### Finding the pressure that gives Si4GeSnC4 (P3m1) a prescribed volume per atom

For Si4GeSnC4 (P3m1), the volume per atom depends on the pressure. The aim is to find the setting that gives 12.7 Å³ within a tolerance of 0.1 Å³, and rev-vdW-DF2 calculations in VASP are used for this. Only a limited set of settings is available for the calculations, namely 0, 2, 4 and 6 GPa.

The search is begun at 0 GPa, where 13.4 Å³ is found. It is known that pressure lowers the volume per atom. With the current value too high, the setting is therefore moved to 2 GPa, and 13.1 Å³ is obtained. Drawing a straight line through the two most recent results places the target at about 4.7 GPa. The calculation is carried out at 4 GPa, the setting closest to this, giving 12.9 Å³. From a linear estimate based on the last two results, the target should be reached near 6.0 GPa. The run is therefore made at 6 GPa, the closest setting available, and 12.7 Å³ is obtained. The result agrees with the target within the tolerance, so the search is stopped after four runs.